## Identifying a crystal with the required electron affinity from among films that contain oxygen

We require a crystal, from 12 films that contain oxygen, whose electron affinity is 2.56 eV (tolerance 0.10 eV). Each candidate is calculated in turn with VASP at the PBE+D4 level. The crystal structures were relaxed beforehand with PBE.

Previous calculations provide the band gap for each candidate, as follows.

```
candidate	crystal structure	film	band gap (eV)
Ag2O3(010)	Fdd2	12.9 Å	0.2
InHO2(100)	Pmn2_1	16.7 Å	1.5
BaSrO2(110)	P4/mmm	10.9 Å	1.9
Al2CuAgO4(11-20)	P-6m2	7.3 Å	1.0
Ga2O3(100)	C2/m	18.2 Å	2.0
Mg2ZnO3(010)	Immm	8.6 Å	2.4
ZnO(10-10)	wurtzite	8.5 Å	1.0
La2O3(0001)	P-3m1	18.5 Å	4.0
Si5Se2O8(001)	–	9 Å, Se at the surface	2.4
LaBO3(010)	P2_1/m	7.7 Å	3.6
CsClO4(001)	F-43m	16.2 Å	5.2
MgSiO3(100)	C2/m	6.3 Å	4.8
```

Past results for films that contain oxygen suggest that a larger band gap mostly means a smaller electron affinity, and this is used to guide the search.

We began with Ag2O3(010), which gives 6.43 eV. Since the value is too high, the search moves to a larger band gap and takes La2O3(0001) (4.0 eV), which yields 1.58 eV. The last two results, joined by a straight line, point to a band gap of about 3.2 eV. LaBO3(010), with 3.6 eV, is the closest remaining candidate and gives 2.59 eV. This crystal fits the target, and the search stops here.